Which of 16 crystals of the WC type has a density of 7.8 g/cm³, within 0.4 g/cm³? To answer this, the density is calculated for one candidate at a time with PBEsol in GPAW.

Known values of the mean atomic mass for all candidates appear in the table below.

```json
[
  {"candidate": "HgPb", "mean atomic mass (u)": 203.89},
  {"candidate": "LiMg", "mean atomic mass (u)": 15.62},
  {"candidate": "ZrHf", "mean atomic mass (u)": 134.86},
  {"candidate": "InCu", "mean atomic mass (u)": 89.18},
  {"candidate": "RhRu", "mean atomic mass (u)": 101.99},
  {"candidate": "InSb", "mean atomic mass (u)": 118.29},
  {"candidate": "SrLa", "mean atomic mass (u)": 113.27},
  {"candidate": "CdPb", "mean atomic mass (u)": 159.81},
  {"candidate": "ZnPb", "mean atomic mass (u)": 136.29},
  {"candidate": "SnC", "mean atomic mass (u)": 65.36},
  {"candidate": "WN", "mean atomic mass (u)": 98.92},
  {"candidate": "VAl", "mean atomic mass (u)": 38.96},
  {"candidate": "HfN", "mean atomic mass (u)": 96.25},
  {"candidate": "BN", "mean atomic mass (u)": 12.41},
  {"candidate": "AgRu", "mean atomic mass (u)": 104.47},
  {"candidate": "NbNi", "mean atomic mass (u)": 75.80}
]
```

Among crystals of the WC type, a higher mean atomic mass has mostly gone with a higher density in earlier results. The choice of candidate follows this.

The first candidate is CdPb, with a calculated density of 10.2 g/cm³.

Too high a result leads to ZnPb, a candidate with a lower mean atomic mass (136.29 u). The calculation gives 9.6 g/cm³.

The last two results, on a straight line, point to a mean atomic mass near 65.73 u. Among the candidates not yet calculated, SnC (65.36 u) lies nearest and gives 7.7 g/cm³.

This crystal is therefore the one sought, and the search ends.